**Which of the crystals that contain oxygen has the density I want?**

The aim is a crystal with a density of 9.5 g/cm³, within 0.2 g/cm³, chosen from 9 crystals that contain oxygen. Candidates are calculated one by one with r2SCAN-L in VASP 6.6.1.

The table below lists the mean atomic mass of each candidate, which is already known.

| candidate | structure | mean atomic mass (u) |
|---|---|---|
| Ba2LaTaO6 | R-3 | 69.05 |
| Ba2WMoO6 | Fm-3m | 65.04 |
| SiO2 | P4_12_12 | 20.03 |
| Bi2TeO2 | I4/mmm | 115.51 |
| HfZn2SnO6 | R3 | 52.40 |
| ZrTiO2 | P321 | 42.77 |
| GeO2 | P3_121 | 34.88 |
| CaZnO2 | P-4m2 | 34.36 |
| MgSc2O4 | R3m | 25.46 |

Earlier results tell me that, for crystals that contain oxygen, the density mostly follows the mean atomic mass. This guides which candidate I try next. The first candidate is GeO2. It gives 4.3 g/cm³. The result is too low. The next candidate should have a higher mean atomic mass, so I take Ba2LaTaO6, with 69.05 u, and obtain 7.1 g/cm³. That is too low, so I turn to a crystal with a higher mean atomic mass: Bi2TeO2, at 115.51 u. It gives 9.4 g/cm³. This is near enough to 9.5 g/cm³, and I take this crystal as the one sought.